**Which thickness of a film with (110) faces gives InAgSe2 (I-42d) the electron affinity I want**

The question here is which thickness of a film with (110) faces gives InAgSe2 (I-42d) an electron affinity of 4.59 eV, within 0.03 eV. I calculated it with SCAN in VASP. All structures come from an earlier relaxation with r2SCAN. I have 4.3, 6.4, 8.6 and 10.7 Å to choose from when setting up runs, and nothing in between.

Starting at 8.6 Å, I get 4.50 eV.

The result is too low. I made a second run at 4.3 Å to find the direction, and it gives 3.93 eV.

I reversed direction and ran 10.7 Å, which gives 4.61 eV.

This lies within the tolerance, which ends the search after three runs.